Among 12 films with (10-10) faces, we search for one whose surface energy equals 1.592 J/m² to within 0.090 J/m². Each candidate is calculated in turn with MACE-MPA-0 in MACE 0.3.16. Each candidate's mean nearest-neighbour distance is known from earlier calculations. These values are shown below.

\begin{tabular}{lrrr}
\hline
candidate & crystal structure & film & mean nearest-neighbour distance (Å) \\
\hline
HgTe(10-10) & wurtzite & 12.0 Å & 2.827 \\
FeGe(10-10) & P6/mmm & 14.3 Å & 2.449 \\
AlGaInAs3(10-10) & P6\_3mc & 7.1 Å & 2.497 \\
Pb(10-10) & hcp & 9.0 Å & 3.423 \\
HfRe2(10-10) & P6\_3/mmc & 9.0 Å & 2.669 \\
LuSc2N3(10-10) & P-3m1 & 11.2 Å & 2.143 \\
TaNb5N6(10-10) & P-62m & 13.3 Å & 2.177 \\
Co2Pd(10-10) & CdI2 type & 9.1 Å & 2.440 \\
Ti4Al2CN(10-10) & P-3m1 & 5.3 Å & 2.188 \\
CoRh(10-10) & NiAs type & 4.6 Å & 2.497 \\
NiRu(10-10) & R-3m & 4.5 Å & 2.465 \\
CoPd(10-10) & NiAs type & 4.6 Å & 2.471 \\
\hline
\end{tabular}

The choice of candidates is guided by earlier results for films with (10-10) faces, in which a larger mean nearest-neighbour distance usually came with a lower surface energy.

Starting with LuSc2N3(10-10), we obtain a surface energy of 2.599 J/m². This is too high, so a crystal with a larger mean nearest-neighbour distance is chosen next: AlGaInAs3(10-10), with a mean nearest-neighbour distance of 2.497 Å. It gives 0.469 J/m². The last two results, joined by a straight line, point to a mean nearest-neighbour distance of about 2.310 Å. We take Ti4Al2CN(10-10), whose mean nearest-neighbour distance of 2.188 Å is closest, and obtain 2.422 J/m². From a linear estimate based on the last two results, the target should lie at a mean nearest-neighbour distance near 2.319 Å. The nearest remaining candidate, Co2Pd(10-10) at 2.440 Å, gives 1.853 J/m². Being above the target, this result leads us to CoPd(10-10), which has a larger mean nearest-neighbour distance of 2.471 Å. The calculation returns 1.495 J/m². That falls short of the target, which points to a smaller mean nearest-neighbour distance. The next candidate is FeGe(10-10) (2.449 Å), and it yields 1.597 J/m². That crystal meets the target within the tolerance, so the search concludes here, having taken six runs.